# Screening crystals that contain oxygen for a target minimum direct gap

This search covers 14 crystals that contain oxygen. The aim is a minimum direct gap of 4.202 eV, with a tolerance of 0.100 eV, and the minimum direct gap is computed with PBE in Quantum ESPRESSO for one candidate at a time. Earlier calculations already give the formation energy for every candidate. These values are collected here.

<table>
<tr><th>candidate</th><th>formation energy (eV/atom)</th></tr>
<tr><td>MgZn6O7 (Cm)</td><td>−1.5833</td></tr>
<tr><td>MgCdC2O6 (R-3)</td><td>−1.7197</td></tr>
<tr><td>La2YGaO6 (R-3)</td><td>−3.0132</td></tr>
<tr><td>Ba4PdO6 (R-3c)</td><td>−2.0624</td></tr>
<tr><td>Y2O3 (C2/m)</td><td>−3.5455</td></tr>
<tr><td>ScGa3O6 (R3)</td><td>−2.1837</td></tr>
<tr><td>ZrHf3O8 (Amm2)</td><td>−3.4684</td></tr>
<tr><td>Ba2TeO (R-3m)</td><td>−1.9379</td></tr>
<tr><td>YAlO3 (P6_3/mmc)</td><td>−3.2302</td></tr>
<tr><td>CaTiO3 (P4mm)</td><td>−3.1154</td></tr>
<tr><td>La2YAlO6 (R-3)</td><td>−3.2987</td></tr>
<tr><td>HfTiZn2O6 (C2/m)</td><td>−2.4724</td></tr>
<tr><td>LiLaHf3PbO9 (P3m1)</td><td>−2.9857</td></tr>
<tr><td>BaTi2PbO6 (P4/mmm)</td><td>−2.6832</td></tr>
</table>

Earlier results for crystals that contain oxygen show that those with a higher formation energy mostly have a smaller minimum direct gap. We use this to guide the choice of candidates. For the first candidate, LiLaHf3PbO9, the result is 3.705 eV. The result is below the target, which points to a crystal with a lower formation energy. Next is YAlO3 (−3.2302 eV/atom), giving 3.898 eV. Too low. We therefore moved to a lower formation energy and took La2YAlO6, with −3.2987 eV/atom. It yields 4.250 eV. With this value inside the tolerance, the search is complete and this crystal is the answer.